**Matching a longitudinal speed of sound specification within crystals that contain sulfur**

To find which of 11 crystals that contain sulfur reaches a longitudinal speed of sound of 3.780 km/s (within 0.070 km/s), candidates were run one by one with PET-OMat-S in UPET 0.3.1. The mean atomic mass of every candidate is already known and is listed below.

```
candidate	mean atomic mass (u)
Ge3PbTe2SeS (Pm)	98.9
Mg4Hg4Se3S5 (R3m)	81.0
MgZnCd2S4 (I-4)	55.3
Hg5TeSe2S2 (C222)	135.3
Zn4Hg2SeS5 (P3m1)	75.2
ZnAsS (Pnma)	57.5
Cd3SeS2 (P3m1)	80.1
Zn3SeS2 (I-4m2)	56.5
ZnHgS2 (Cm)	82.5
Ba2SnPbS4 (P2_1)	91.1
PtSn3Se2S6 (R-3m)	75.1
```

Earlier results for crystals that contain sulfur show that those with a higher mean atomic mass mostly have a lower longitudinal speed of sound. This guides the choice of candidates.

Run 1: Hg5TeSe2S2, with 2.881 km/s.

That is too low, so a crystal with a lower mean atomic mass is next: Ge3PbTe2SeS, with a mean atomic mass of 98.9 u. It gives 2.928 km/s.

Too low. Moving to a lower mean atomic mass, the next candidate is PtSn3Se2S6 (75.1 u), which gives 3.758 km/s.

That matches the target of 3.780 km/s, and the search ends after three runs.